# Matching the in-plane stress of SiO2 (C222_1) to a target by changing the biaxial strain in the (001) plane

This section finds the biaxial strain in the (001) plane that gives SiO2 (C222_1) an in-plane stress of 1.6 GPa. The tolerance is 0.2 GPa. PBE calculations in VASP are used. The choice of setting is limited to -2.4, -1.2, +1.2 and +2.4 %.

The first run, at +1.2 %, gives 0.8 GPa.

So far the value is too low. We know that more stretching needs more tensile stress. The search therefore moves to +2.4 % and obtains 1.6 GPa. This is within the tolerance, so the search ends.